# Selecting one of the crystals that contain antimony by its minimum direct gap

This section describes how I searched 16 crystals that contain antimony for a minimum direct gap of 0.879 eV (within 0.100 eV), computing the minimum direct gap for each candidate in turn with PBEsol in Quantum ESPRESSO 7.5.

Each candidate's mean nearest-neighbour distance was already available from earlier calculations. I list them here.

\begin{tabular}{lr}
\hline
candidate & mean nearest-neighbour distance (Å) \\
\hline
AlGa2SbP2 (I-4m2) & 2.42 \\
Li2NbSbO6 (R3) & 1.98 \\
Al4GaSb2As3 (I-4m2) & 2.52 \\
KSbF6 (P4\_2/mcm) & 2.00 \\
Li2TaSbO6 (R-3) & 1.96 \\
Al3GaSb4 (Pm) & 2.65 \\
ScSbO4 (Cmmm) & 2.01 \\
Al3InSbAs3 (Cm) & 2.50 \\
Cs2AgSbF6 (Fm-3m) & 2.43 \\
Al3Sb2As (I-4m2) & 2.58 \\
Rb3Sb2Cl9 (P321) & 2.76 \\
K2AgSbF6 (Fm-3m) & 2.40 \\
LiZn3SbO6 (R-3c) & 1.98 \\
BaTaSbO6 (F-43m) & 2.08 \\
SbNO (Cc) & 1.95 \\
Na3Sb (Fm-3m) & 3.22 \\
\hline
\end{tabular}

Earlier results for crystals that contain antimony show that those with a larger mean nearest-neighbour distance mostly have a smaller minimum direct gap. I used this to guide the choice of the next candidate. The minimum direct gap of LiZn3SbO6, the first candidate, is 1.565 eV. Since the result exceeds the target, the next candidate has a larger mean nearest-neighbour distance. I took BaTaSbO6 (2.08 Å) and obtained 2.559 eV. This does not follow the rule of thumb: BaTaSbO6 lies further from the target. The mean nearest-neighbour distance alone therefore does not decide the result, and I continued. To bring the result down, I turned to Al3Sb2As, which has a larger mean nearest-neighbour distance of 2.58 Å. Its result is 0.892 eV. This crystal is therefore the one I was looking for.